## Screening crystals of four elements for a wanted minimum direct gap

This search goes through 9 crystals of four elements to find one with a minimum direct gap of 4.10 eV, within 0.10 eV. The minimum direct gap is calculated for one candidate at a time, using rSCAN in VASP 6.6.1. We relaxed the structures with r2SCAN first and then ran the calculations on them. We already have the mean atomic mass for each candidate, so we list it here:

```
candidate   structure  mean atomic mass (u)
InCd2AgSe4      I-42m                  95.4
K4HfCS6          Imm2                  44.9
GaCd2AgSe4      I-42m                  89.8
K6ZnCdH10       I-42m                  23.5
Ba3ZrTi2O9       Pmm2                  49.5
SrCaZr2O6       Fm-3m                  40.6
YScAlN3          Imm2                  33.8
AlCd2AgSe4      I-42m                  84.4
HfSi3Ge2N8         C2                  37.1
```

To choose among the candidates, we lean on earlier results for crystals of four elements. In those, a higher mean atomic mass mostly came with a smaller minimum direct gap.

Starting with K4HfCS6, we get 2.37 eV. That is too low, so we pick a crystal with a lower mean atomic mass next: K6ZnCdH10, whose mean atomic mass is 23.5 u. It gives 4.05 eV. The result falls inside the tolerance, so this crystal is the one we were after.